The task is to find, among 9 crystals of two elements, a crystal whose band gap lies within 0.20 eV of 6.19 eV. Candidates are calculated one after the other with r2SCAN50 in the unnamed plane-wave code.

Each candidate's mean atomic mass is known beforehand and is shown in the following table.

```
candidate,structure,mean atomic mass (u)
MgI2,CdI2 type,92.70
TlCl,CsCl type,119.91
InAs,zinc blende,94.87
ZnS,zinc blende,48.72
PbS,rock salt,119.63
GaAs,zinc blende,72.32
NaCl,rock salt,29.22
CaS,rock salt,36.07
KBr,rock salt,59.50
```

Since earlier results for crystals of two elements show that those with a higher mean atomic mass mostly have a smaller band gap, the mean atomic mass of each candidate offered a guide to where its band gap would lie.

The first result is that of PbS: 2.66 eV.

The result is too low. Turning to a lower mean atomic mass, the next candidate is GaAs (72.32 u), which gives 4.04 eV.

With the value too low, a candidate with a lower mean atomic mass follows. ZnS, whose mean atomic mass is 48.72 u, gives 6.07 eV.

The crystal therefore meets the condition, and no further candidates need to be checked.